# The density of states near the Fermi level of films with (010) faces that contain cobalt: a targeted search

The target is a density of states near the Fermi level of 0.90 states/eV per atom, within 0.03 states/eV per atom, among 14 films with (010) faces that contain cobalt. The density of states near the Fermi level is obtained for one candidate at a time from PBE calculations in Quantum ESPRESSO. Earlier calculations provide the mean nearest-neighbour distance for each candidate, as given in the following table.

```
candidate       crystal structure                     film  mean nearest-neighbour distance (Å)
YCoC2(010)                   Amm2                   11.3 Å                               1.8053
Al3CoCuRu(010)               Amm2                    6.2 Å                               2.5065
Fe3Co5W2(010)                   –   10 Å, W at the surface                               2.4498
Ti2Fe3Co5(010)                  –  10 Å, Ti at the surface                               2.4281
FeCo(010)                    Cmmm                   12.1 Å                               2.4291
Mn2Fe3Co5(010)                  –  10 Å, Mn at the surface                               2.4196
CoNiSiGe(010)              Pmc2_1                   11.8 Å                               2.2887
FeCoB(010)                   Ima2                    7.6 Å                               2.0315
Zr2CoP(010)                P2_1/m                    3.6 Å                               2.3717
CoNiPt(010)                  Imm2                    9.1 Å                               2.5222
CoNiCu(010)                  Imm2                    9.0 Å                               2.4510
CoAuSe4(010)               P2_1/c                   12.0 Å                               2.4413
HfCo2WSi2(010)             Pmc2_1                   21.2 Å                               2.3957
CoPdAs(010)                  Pnma                    5.5 Å                               2.3855
```

Among films with (010) faces that contain cobalt, a larger mean nearest-neighbour distance has mostly gone with a higher density of states near the Fermi level in earlier results, and the search makes use of this.

Starting with Fe3Co5W2(010), the calculation gives a density of states near the Fermi level of 1.20 states/eV per atom.

With the value too high, CoNiSiGe(010) is chosen next for its smaller mean nearest-neighbour distance of 2.2887 Å. Its result is 0.39 states/eV per atom.

A straight line through the last two results puts the target at a mean nearest-neighbour distance of about 2.3901 Å. Of the remaining candidates, CoPdAs(010) comes nearest (2.3855 Å), and it gives 0.77 states/eV per atom.

A straight line through the last two results puts the target at a mean nearest-neighbour distance of about 2.4186 Å. Of those left, Mn2Fe3Co5(010) comes nearest (2.4196 Å), and it gives 0.92 states/eV per atom.

This identifies the crystal sought, after four runs.